In this example we wanted to know at which strain along [0001] under uniaxial stress the minimum direct gap of TiSi6C7 (R3m) reached 1.431 eV, within 0.005 eV. We answered this with PBEsol calculations in VASP. We could only run calculations at -1.5, -0.75, 0, +0.75 and +1.5 %, so we limited the search to these settings.

We started at 0 % and got 1.408 eV. The value was below the target, but a single run did not show the direction to move in. We tried -1.5 % next and got 1.460 eV.

The last two runs defined a straight line, which met the target at about -0.66 %. We chose -0.75 % as the nearest setting, and it gave 1.434 eV. With 1.434 eV at -0.75 %, we had reached the target of 1.431 eV. The search took three runs.